Which of 11 crystals that contain nickel has a mean nearest-neighbour distance of 1.79 Å, within 0.03 Å? Candidates are run in turn with PBEsol in the unnamed code.

Candidates and their known mean atomic masses:

| candidate | structure | mean atomic mass (u) |
|---|---|---|
| Al6NiAg3 | P-3m1 | 54 |
| NiRu11 | P-6m2 | 98 |
| HfTi2NiSi4 | Pm | 56 |
| CoNi8 | I4/mmm | 59 |
| NiAs | zinc blende | 67 |
| CoNiRu2 | Pmmm | 80 |
| Al2CoNi | P2_1 | 43 |
| Ni2BC | P-1 | 35 |
| Fe2CoNiB2 | Fmm2 | 42 |
| Co4Ni4CN | P4/mmm | 50 |
| Nb2NiO6 | P-1 | 38 |

In earlier results for crystals that contain nickel, mean atomic masses and mean nearest-neighbour distances mostly moved in the same direction: a higher mean atomic mass, a larger mean nearest-neighbour distance. This trend guides the selection here.

The first candidate is CoNi8. Its mean nearest-neighbour distance comes out as 2.44 Å. Too high. Moving to a lower mean atomic mass, Nb2NiO6 (38 u) is calculated and yields 1.84 Å. Linear estimate from the last two points: mean atomic mass about 36 u. The closest remaining candidate is Ni2BC, at 35 u, which yields 1.78 Å. That matches the target of 1.79 Å, so this crystal is the one sought. The search is complete after three runs.